To find which of 9 crystals of space group P6/mmm came to an entropy at 298 K of 11.62 J/(K·mol of atoms), within 1.00 J/(K·mol of atoms), candidates were calculated singly in Quantum ESPRESSO 7.5 with PBEsol. Values of mean nearest-neighbour distance from earlier calculations were available for all candidates and are given below.

\begin{tabular}{lr}
\hline
candidate & mean nearest-neighbour distance (Å) \\
\hline
AlB2 & 1.95 \\
BaPd5 & 2.76 \\
MgTi3B8 & 1.95 \\
Ti & 2.67 \\
TaB2 & 1.99 \\
Zr & 2.95 \\
VB2 & 1.91 \\
YB2 & 2.16 \\
NbB2 & 2.00 \\
\hline
\end{tabular}

Among crystals of space group P6/mmm, a larger mean nearest-neighbour distance had mostly gone with a higher entropy at 298 K in earlier results. The choice was guided by this.

1. The first candidate was BaPd5, whose entropy at 298 K came out as 41.05 J/(K·mol of atoms).
2. The result was too high, so a crystal with a smaller mean nearest-neighbour distance was taken next: VB2, whose mean nearest-neighbour distance is 1.91 Å. It gave 10.24 J/(K·mol of atoms).
3. The value lay below the target, so AlB2, with a larger mean nearest-neighbour distance (1.95 Å), followed. It gave 11.97 J/(K·mol of atoms).

This was the crystal sought, and the search ended after three runs.